## Crystals of three elements: search for a given mean nearest-neighbour distance

To find which of 13 crystals of three elements reaches a mean nearest-neighbour distance of 2.488 Å within 0.030 Å, we ran SevenNet-0 calculations in SevenNet, one candidate at a time. Each candidate's mean atomic mass was available before the search:

```json
[
  {"candidate": "YTaO4 (Pmn2_1)", "mean atomic mass (u)": 55.64},
  {"candidate": "KInCu (half-Heusler)", "mean atomic mass (u)": 72.49},
  {"candidate": "ZrSi2C3 (P3m1)", "mean atomic mass (u)": 30.57},
  {"candidate": "ZnBeS2 (R-3m)", "mean atomic mass (u)": 34.63},
  {"candidate": "Al2BiP (P3m1)", "mean atomic mass (u)": 73.48},
  {"candidate": "MnCo3B4 (Pm)", "mean atomic mass (u)": 34.37},
  {"candidate": "TaCu2Rh (P4/mmm)", "mean atomic mass (u)": 102.74},
  {"candidate": "Mg3PN (Pm-3m)", "mean atomic mass (u)": 23.58},
  {"candidate": "TiNbRu2 (Heusler)", "mean atomic mass (u)": 85.73},
  {"candidate": "In3As2N (P3m1)", "mean atomic mass (u)": 84.72},
  {"candidate": "ZrTiSi2 (Pmn2_1)", "mean atomic mass (u)": 48.82},
  {"candidate": "MnAl3Ni4 (Im-3m)", "mean atomic mass (u)": 46.33},
  {"candidate": "Al2InN3 (C2/m)", "mean atomic mass (u)": 35.13}
]
```

Earlier results had shown that, for crystals of three elements, the mean atomic mass and mean nearest-neighbour distance mostly rise together, a higher mean atomic mass going with a larger mean nearest-neighbour distance. This informed the choice.

First calculated was Al2InN3, with a mean nearest-neighbour distance of 2.082 Å. Since the result was too low, we chose KInCu, with a higher mean atomic mass (72.49 u). Its result was 3.069 Å. A straight line through the last two results put the target at a mean atomic mass of about 50.50 u. The nearest remaining candidate was ZrTiSi2 (48.82 u), which gave 2.539 Å. Following a straight line through the last two points, we aimed for a mean atomic mass of about 46.54 u. The nearest remaining crystal, MnAl3Ni4 at 46.33 u, gave 2.505 Å. The result was within the tolerance, and the search ended with this crystal.